### Target volume per atom search across crystals that contain germanium

We search 10 crystals that contain germanium for one with a volume per atom of 13.2 Å³, give or take 0.4 Å³, running LDA in Quantum ESPRESSO for one candidate at a time. We already have the mean atomic mass of each candidate, listed here:

| candidate | structure | mean atomic mass (u) |
|---|---|---|
| ZrTiGe2O6 | I4mm | 38.03 |
| HfGeO3 | cubic perovskite | 59.82 |
| Ge5SnN8 | R-3m | 42.42 |
| GeC | wurtzite | 42.32 |
| TiGe3 | I4/mmm | 66.44 |
| BaAl2AuGe | I4mm | 92.18 |
| GeC | P6_3mc | 42.32 |
| SrMgGe | half-Heusler | 61.52 |
| YRu2Ge2 | I4/mmm | 87.26 |
| SiGePb2O6 | Cm | 61.11 |

For crystals that contain germanium, earlier results link a higher mean atomic mass to a larger volume per atom in most cases. That guides which candidate comes next. We start with Ge5SnN8 and get 10.3 Å³. We need a higher value and turn to HfGeO3, with a higher mean atomic mass of 59.82 u. It returns 13.1 Å³. This crystal is the one the search looks for, so it stops here.